At which biaxial strain in its plane does the density of states near the Fermi level of ReWSe4 (single layer) come to 0.352 states/eV per atom, within 0.006 states/eV per atom? Calculations with PBEsol in VASP are used to answer this. Runs can be performed at 0, +1.2, +2.4 and +3.6 %, and at no other setting.

Run 1 is made at 0 % and gives 0.242 states/eV per atom. The first run used the extreme setting at one end of the available range, and its value was already too low. Only settings on one side of it could therefore raise the value, and the next run used +2.4 %, which gave 0.305 states/eV per atom. From a straight line through the two latest runs, the target lies at about +4.2 %. The nearest setting available is +3.6 %. It gives 0.354 states/eV per atom. The result agrees with the target of 0.352 states/eV per atom within the tolerance, so no further runs were made.